In-plane stress of FeNiPdPt (P4/mmm) as a function of biaxial strain in the (001) plane

Calculations with PBEsol, performed in VASP, are used to determine the biaxial strain in the (001) plane at which FeNiPdPt (P4/mmm) attains an in-plane stress of −7.46 GPa, within 0.70 GPa. Runs are restricted to the settings -2.4, -1.2, +1.2 and +2.4 %.

The search begins at +2.4 %, where the result is 5.44 GPa. At this stage the result was too high. It is known that more stretching needs more tensile stress. Accordingly, the search moved to +1.2 %, where the calculated value was 3.00 GPa. The direction was correct, though the step was too small. At −1.2 %, further along, the result is −3.56 GPa. A linear estimate from the last two runs places the target near −2.6 %. The closest available setting is −2.4 %, which gives −7.77 GPa. This result lies within the tolerance, and the search ended.